A search was undertaken among 14 crystals of space group P3m1 for a maximum zone-centre phonon frequency without LO shift of 261.13 cm⁻¹, within 10.00 cm⁻¹. Candidates are treated individually, with r2SCAN in the unnamed plane-wave code. Earlier calculations give the following values of the mean nearest-neighbour distance for the candidates.

| candidate | mean nearest-neighbour distance (Å) |
|---|---|
| Al6SbAs3P2 | 2.44 |
| Si4SnC5 | 1.90 |
| MgZnTe2 | 2.69 |
| AlGa3In2Sb6 | 2.69 |
| AlGaSbAs | 2.53 |
| Zr3HfAl2C2 | 2.47 |
| Zn2CdSe2S | 2.42 |
| In2PN | 2.27 |
| Ga3SbAsP | 2.44 |
| Mg6TeSe5 | 2.59 |
| AlGa2Sb3 | 2.66 |
| Mg2Zn2TeS3 | 2.43 |
| Al2Ga4Sb3As3 | 2.52 |
| Zn2Cd2TeSe2S | 2.51 |

The choice among the candidates draws on earlier results for crystals of space group P3m1, in which those with a larger mean nearest-neighbour distance mostly have a lower maximum zone-centre phonon frequency without LO shift. The first candidate is Si4SnC5, whose maximum zone-centre phonon frequency without LO shift comes out as 936.73 cm⁻¹. The result lies above the target. Accordingly, MgZnTe2 was selected, whose mean nearest-neighbour distance of 2.69 Å is larger. Its calculation yielded 262.03 cm⁻¹. As this agrees with the target of 261.13 cm⁻¹, the crystal in question is the one sought, found after two runs.